The question here is at which biaxial strain in the (001) plane the strain normal to the plane of Rb2S (antifluorite) reaches -1.084 %, within 0.100 %. We answer it with calculations using PBEsol in GPAW. Calculations are available only at the following settings: -1.6, -0.8, +0.8 and +1.6 %.

We start at -1.6 %, which gives 1.165 %. Given that the value is too high and that a crystal that is stretched in a plane usually gets thinner across it, the appropriate next setting is -0.8 %. It yields 0.573 %.

The last two runs, joined by a straight line, point to about +1.44 %. The nearest available setting is +1.6 %. It gives -1.085 %. This is within the tolerance, so the search stops here.